## Selecting from crystals of two elements by minimum direct gap

This section describes a search among 10 crystals of two elements for a minimum direct gap of 1.757 eV, within a tolerance of 0.100 eV. Each candidate was calculated in turn with LDA as implemented in CP2K.

From earlier calculations, the volume per atom of each candidate is known. We list these values here.

| candidate | volume per atom (Å³) |
|---|---|
| Ge5Sn (P2_1) | 21.3 |
| MgS (NiAs type) | 17.3 |
| Si3Ge5 (Pmm2) | 20.9 |
| Sb2S3 (Pnma) | 23.0 |
| Si7Ge (I-42m) | 19.8 |
| GeC5 (P3m1) | 7.4 |
| GeO2 (P6_3/mmc) | 19.9 |
| Si5Sn (Imm2) | 21.4 |
| In2S3 (R-3m) | 21.2 |
| Ca2Sn (antifluorite) | 33.8 |

For crystals of two elements, earlier results indicate that the minimum direct gap is mostly smaller where the volume per atom is larger. The choice of candidates follows this trend.

We started with Si3Ge5, which gives 0.566 eV.

Too low a value calls for a smaller volume per atom. The next candidate is MgS, at 17.3 Å³, and it gives 3.327 eV.

A linear estimate from the last two results places the target near a volume per atom of 19.3 Å³. The closest remaining candidate is Si7Ge, at 19.8 Å³, which gives 0.616 eV.

The search did not yield a suitable crystal for the target of 1.757 eV. Based on the values obtained and the rule used to choose candidates, such a crystal should have a volume per atom between 17.3 Å³ and 19.8 Å³. There is no untried candidate in this range. The nearest value was that of Si7Ge, 0.616 eV.